Which of 11 films with (100) faces reaches an ionisation energy of 7.2 eV, within 0.1 eV? PBE calculations in SIESTA 5.4.2 test one candidate at a time. Before these calculations, the crystal structures had been relaxed with PBEsol. Each candidate's band gap, taken from earlier calculations:

```
candidate	crystal structure	film	band gap (eV)
Si5C(100)	I-4m2	5.4 Å, H-capped	0.32
Sr2MgB2S6(100)	C2/m	4.8 Å	1.99
LaClO(100)	P4/nmm	4.1 Å	4.73
Ga2PN(100)	Pmn2_1	5.2 Å	1.57
ZrO2(100)	Pca2_1	7.9 Å	3.57
HfO2(100)	Pca2_1	5.2 Å	4.10
GaIn4P5(100)	Imm2	8.2 Å	1.33
CsLaCdN2(100)	Cmc2_1	7.4 Å	0.38
SrCaTi2O6(100)	I-42m	10.8 Å	2.62
TiWO5(100)	Pmn2_1	9.4 Å	0.92
NbBiTe4(100)	Pmn2_1	7.6 Å	0.34
```

Earlier results for films with (100) faces show that a larger band gap mostly goes with a higher ionisation energy, which guides the choice.

First candidate: Si5C(100), with an ionisation energy of 4.2 eV.

To go up, the next choice is SrCaTi2O6(100), whose band gap of 2.62 eV is larger. It gives 6.1 eV.

A straight line through the two latest results reaches the target at a band gap of about 3.95 eV. Next is HfO2(100), the closest left at 4.10 eV, giving 7.2 eV.

The result meets the target of 7.2 eV, which ends the search with this crystal.